**A wanted effective hole mass and where to find it among crystals that contain selenium**

In this example we search 12 crystals that contain selenium for an effective hole mass of 0.531 mₑ, allowing 0.050 mₑ, and we calculate the effective hole mass of one candidate at a time with LDA in CP2K. All crystal structures had first been relaxed with PBEsol, and the calculations were then carried out on those structures. The table below gives the minimum direct gap of every candidate, taken from earlier calculations.

| candidate | structure | minimum direct gap (eV) |
|---|---|---|
| Na5AlSe2S2 | P2_1 | 2.20 |
| Mg6Te3Se2S | Pm | 1.73 |
| YCuSe2 | P2_1/c | 0.80 |
| Zn3Cd2SeS4 | R3m | 1.04 |
| Rb2GeSe3 | C2/m | 1.33 |
| Hg6Pb2Te6SeS | R3m | 0.66 |
| Mg3SeS2 | P31m | 2.73 |
| Zn2Cd2SeS3 | P3m1 | 0.94 |
| Na5InSe2S2 | P2_1 | 1.51 |
| Zn3CdHgSe5 | Imm2 | 0.31 |
| Pb6Te2SeS3 | P3m1 | 0.67 |
| Sc2SeSO | P6_3mc | 1.25 |

Earlier results for crystals that contain selenium show that those with a larger minimum direct gap mostly have a larger effective hole mass, and this guides our choice among the candidates. Our first choice is Rb2GeSe3, for which we obtain 1.407 mₑ. This is too high, so a crystal with a smaller minimum direct gap is chosen next: Zn3CdHgSe5, with a minimum direct gap of 0.31 eV. It gives 0.089 mₑ. A linear estimate from the last two results places the target near a minimum direct gap of 0.65 eV. Among those left, Hg6Pb2Te6SeS comes closest with 0.66 eV, and the calculation gives 0.538 mₑ. That falls within the tolerance, so the search ends here with this crystal after three runs.